## Ionisation energy across films with (10-10) faces: finding a crystal with a set value

Using GPAW and HSE06@PBE, the ionisation energy of 9 films with (10-10) faces is calculated candidate by candidate until one reaches 5.68 eV within 0.07 eV. Before these calculations, all structures were relaxed with a different method, PBE. The band gap of each candidate is known from earlier calculations and is listed in the table below.

| candidate | crystal structure | film | band gap (eV) |
|---|---|---|---|
| Zn4SeS3(10-10) | – | 13 Å, Se at the surface | 2.722 |
| SiC(10-10) | wurtzite | 13.4 Å, H-capped | 3.604 |
| InP(10-10) | wurtzite | 14.5 Å | 1.459 |
| Zn3SeS2(10-10) | – | 10 Å, Se at the surface | 2.757 |
| GaIn5P6(10-10) | P31m | 6.2 Å | 1.808 |
| SiO2(10-10) | P3_121 | 11.6 Å | 4.298 |
| GaN(10-10) | wurtzite | 11.2 Å | 2.643 |
| SiSnC2(10-10) | P6_3mc | 5.8 Å | 1.074 |
| Li3Al2GaO6(10-10) | P31m | 9.3 Å | 3.698 |

Since earlier results for films with (10-10) faces show that a larger band gap mostly comes with a higher ionisation energy, the band gap serves as a guide.

A first calculation on Zn4SeS3(10-10) returns 6.25 eV. To bring the value down, GaIn5P6(10-10) is calculated (band gap 1.808 eV, smaller): 5.81 eV. From a linear estimate, the target corresponds to a band gap near 1.538 eV. The closest remaining crystal is InP(10-10), at 1.459 eV, and its result is 5.53 eV. In this exercise the search finds no crystal. The results so far, read with the guiding rule, narrow the band gap of the wanted crystal to the range from 1.459 eV to 1.808 eV. No untried candidate has a value in that range. The best result, 5.81 eV, belongs to GaIn5P6(10-10).